Which pressure gives SrTiO3 (cubic perovskite) a mean nearest-neighbour distance of 2.0925 Å, within 0.0030 Å? We answer this with rev-vdW-DF2 calculations in CP2K 2026.2. The answer has to come from a fixed set of settings, because runs are possible only at 0, 5, 10 and 20 GPa.

The first run, at 5 GPa, gives 2.1076 Å. The value so far is too high. Since pressure usually brings the atoms closer together, we move to 20 GPa, which gives 2.0621 Å.

We fit a straight line to the last two runs and read off about 10.0 GPa. The run at 10 GPa, nearest to that, gives 2.0909 Å. This result meets the target within the tolerance, and the search ends.